Question: at which shear strain between [11-20] and [1-100] does the mean nearest-neighbour distance of Ni3Cu3Sn2 (P-6m2) come to 2.528 Å, within 0.001 Å? I answer it with LDA calculations in SIESTA 5.4.2. My choice is limited to 0, +1.5, +3 and +4.5 %.

Starting point +4.5 %. Result: 2.514 Å.

I started at one end of the available settings and the value was too low. Every remaining setting lies on one side. With +3 % the value is 2.521 Å.

A linear estimate gives about +1.5 %. I take +1.5 %, the nearest setting, and get 2.525 Å.

A straight line through the last two runs reaches the target at about +0.4 %. The nearest setting available is 0 %, which gives 2.528 Å.

This result is within the tolerance, so no further runs are needed.

Below are all runs, in the order in which I ran them.

<table>
<tr><th>strain (%)</th><th>mean nearest-neighbour distance (Å)</th></tr>
<tr><td>4.5</td><td>2.514</td></tr>
<tr><td>3</td><td>2.521</td></tr>
<tr><td>1.5</td><td>2.525</td></tr>
<tr><td>0</td><td>2.528</td></tr>
</table>